**Which biaxial strain in the (001) plane yields the wanted density in YSc4InN6 (C2/m)**

Which biaxial strain in the (001) plane gives YSc4InN6 (C2/m) a density of 5.22 g/cm³? A deviation of up to 0.01 g/cm³ is accepted. The density is calculated with PBEsol in VASP 6.6.1. Calculations can be done for 0, +0.8, +1.6 and +2.4 % and for no other setting.

Start at 0 %. This gives 5.41 g/cm³. Current value: too high. Because stretching a crystal usually lowers its density, we move to +0.8 %. Result: 5.35 g/cm³. A linear estimate from the last two points gives about +2.53 %. We run the closest available setting, +2.4 %, and get 5.22 g/cm³. That is within the tolerance, so no further run is needed. Total: three runs.

Here are all the runs, in the order they were done.

| strain (%) | density (g/cm³) |
|---|---|
| 0 | 5.41 |
| 0.8 | 5.35 |
| 2.4 | 5.22 |